Sought: the pressure that gives GaCuSeO (P3m1) a lattice parameter a of 3.57 Å, within 0.01 Å. All runs were made with r2SCAN in VASP. No settings other than 0, 2.5, 5, 7.5 and 10 GPa were considered in the calculations.

The first run, at 10 GPa, gives 3.51 Å. The next run used 5 GPa, which gave 3.57 Å. This setting was chosen on the side indicated by physics, since pressure usually shortens the lattice parameters and the preceding value was too low. The deviation from the target is within the tolerance. The search was therefore closed.